Goal: find the biaxial strain in the (0001) plane that brings the volume per atom of WSeS (P-6m2) to 17.5 Å³, give or take 0.1 Å³. Method: GFN1-xTB, code: tblite 0.8.0. Calculations can be done at -2.4, -1.2, 0, +1.2 and +2.4 %, and at no other setting.

At 0 % the result is 17.9 Å³. The current result is too high. It helps to recall that stretching a crystal usually gives it more volume. Following that, we moved to -1.2 %, with a result of 17.5 Å³. The result lies within the tolerance, and we stop the search at this point.